Tuning the ionisation energy of Al2GaAs3 (P3m1) by thickness of a film with (11-20) faces

At which thickness of a film with (11-20) faces does the ionisation energy of Al2GaAs3 (P3m1) come to 6.312 eV, within 0.020 eV? We answer this with calculations using PBE0@PBE in GPAW 26.7.0. We take the crystal structures as relaxed with r2SCAN and do not relax them again. Runs are possible only at 4, 6, 8 and 10.1 Å, and the search therefore stays within this set.

We begin with a run at 6 Å. It gives 6.046 eV.

The result falls short of the target. We test 4 Å to learn which way the value moves and get 6.299 eV. The result meets the target of 6.312 eV within the tolerance, so the search stops here.